Target: a minimum direct gap of 1.278 eV, within 0.070 eV. Candidates: 9 crystals that contain tellurium. Each is calculated with PBE+D4 in VASP 6.6.1, one at a time.

Earlier calculations provide the volume per atom for all candidates. They are listed here.

| candidate | volume per atom (Å³) |
|---|---|
| HgTe (P3_221) | 30.3 |
| Zn2TeSe (P-4m2) | 25.4 |
| Ga3InTe2Se2 (P3m1) | 28.2 |
| Bi2Te3 (R-3m) | 33.6 |
| Na6Te2ClO8F (Fm-3m) | 17.4 |
| Cd2TeSe (P-4m2) | 31.5 |
| CdTe (wurtzite) | 34.6 |
| BiTeI (P3m1) | 37.0 |
| MgTe (NiAs type) | 25.6 |

For crystals that contain tellurium, a larger volume per atom mostly goes with a smaller minimum direct gap. The choice of candidate follows this. A first calculation on Bi2Te3 gives 0.256 eV. The result falls short of the target. We move to MgTe, with a smaller volume per atom of 25.6 Å³, and get 2.048 eV. A linear estimate from the last two results gives a volume per atom of about 29.0 Å³. The closest remaining candidate is Ga3InTe2Se2 (28.2 Å³), which gives 0.346 eV. Result: none found. The search rule and the data collected place the volume per atom of the wanted crystal between 25.6 Å³ and 28.2 Å³. Every candidate not yet tried lies outside this range. The closest value was MgTe's, at 2.048 eV.